## Matching a target band gap among crystals that contain sodium

This brief searches 10 crystals that contain sodium for one whose band gap is 2.29 eV, to within 0.20 eV. Each candidate is calculated in turn with HSE06, using the unnamed code. The structures used here come from an earlier relaxation with r2SCAN. The known values of the mean atomic mass for all candidates are as follows.

```
candidate,mean atomic mass (u)
NaLuRhSb (P-43m),106
Na2LiTaSe3S (Cm),63
BaNa2SiS4 (I-42m),42
NaSrIn3P4 (P-43m),64
Cs3KNa4Se4 (P-43m),70
CsNaSe (half-Heusler),78
NaGaSnS4 (I-4),49
NaLuRhSb (P4_222),106
Na2BeSnS4 (I-4),38
NaCoO2 (R-3m),28
```

Within crystals that contain sodium, those with a higher mean atomic mass have mostly shown a smaller band gap in earlier results, and this guides the search. The first candidate is NaGaSnS4, and its band gap comes out as 3.48 eV. Too high. A higher mean atomic mass should help, so Cs3KNa4Se4 (70 u) comes next and yields 2.36 eV. This crystal meets the target within the tolerance, which ends the search after two runs.